Let's find the share of Ag replaced by Cu at which the maximum atomic spin moment of CoAg (WC type) hits 1.50 μB, within 0.01 μB. We use FLEUR MaX-R8.1 with WC for each run. These calculations use structures that were relaxed with a different method, LDA. The list of possible settings is short: 0, 25, 50, 75 and 100 %. Nothing outside that list can be run.

We begin at 75 %, which gives 1.60 μB. The result is too high, and we need a second point to know which way to move. At 100 % we get 1.51 μB. That is within the tolerance of the target, so the search ends here.